### A mean nearest-neighbour distance target and a screen of crystals that contain carbon

Which of these 15 crystals that contain carbon has a mean nearest-neighbour distance of 2.28 Å, give or take 0.03 Å? One candidate at a time, PBE calculations in Quantum ESPRESSO 7.5 answer that. Below is the mean atomic mass of each candidate, which is known in advance.

| candidate | structure | mean atomic mass (u) |
|---|---|---|
| Nb2VCN2 | I4/mmm | 46.13 |
| Zr2CO | Fd-3m | 52.61 |
| TaNb2P2C | Cm | 73.45 |
| SiPbC2 | P-4m2 | 64.83 |
| Nb2CN | Imma | 52.96 |
| Hf3CN2 | P-3m1 | 95.92 |
| Ca3TiAs2C | P-6m2 | 47.14 |
| WSiC2 | P3m1 | 58.99 |
| MgCO3 | R-3c | 16.86 |
| TiTa3C4 | Pmmm | 79.85 |
| KC8 | Fddd | 15.02 |
| ZrSi2C3 | P6_3mc | 30.57 |
| NbWC2 | R-3m | 75.19 |
| Ti2C | Fd-3m | 35.91 |
| Zr3HfC4 | Cmmm | 62.53 |

Earlier results for crystals that contain carbon show that those with a higher mean atomic mass mostly have a larger mean nearest-neighbour distance, which helps guide the choice.

Starting with NbWC2, the result is 2.20 Å.

Too low. Moving to a higher mean atomic mass, the next candidate is TiTa3C4 at 79.85 u, giving 2.21 Å.

Since the result is below the target, I picked Hf3CN2, with a higher mean atomic mass of 95.92 u, and got 2.27 Å.

It falls within the tolerance, so the crystal has been found.